**Elastic constant C13 of crystals of space group P-6m2: search for a target value**

Calculations with MACE-MPA-0 in MACE determine the elastic constant C13 of 11 crystals of space group P-6m2, one at a time, until one comes to 78 GPa, within 6 GPa.

Below is the volume per atom of each candidate, taken from earlier calculations.

| candidate | volume per atom (Å³) |
|---|---|
| Ag3Pd3Sn2 | 17.82 |
| ZrHfCN | 12.53 |
| BaLiBi | 34.61 |
| La2GaNi8Cu | 14.83 |
| Al6CoAg | 15.86 |
| NaMg14Ta | 22.47 |
| CoRu7 | 13.56 |
| Nb6AlSiC4 | 13.36 |
| TiCo4W | 12.27 |
| Ta6AlSiC4 | 12.93 |
| GaInBi2Se6 | 29.28 |

The choice among crystals of space group P-6m2 is guided by earlier results. Within crystals of space group P-6m2, a larger volume per atom mostly comes with a lower elastic constant C13. The search starts with CoRu7, which gives 177 GPa. The target lies below this value, so NaMg14Ta, at a larger volume per atom of 22.47 Å³, is calculated next: 20 GPa. By a straight line through the two latest results, the target lies near a volume per atom of 19.18 Å³. The nearest remaining candidate is Ag3Pd3Sn2, with 17.82 Å³, which gives 75 GPa. This is the crystal that was looked for, and the search ends.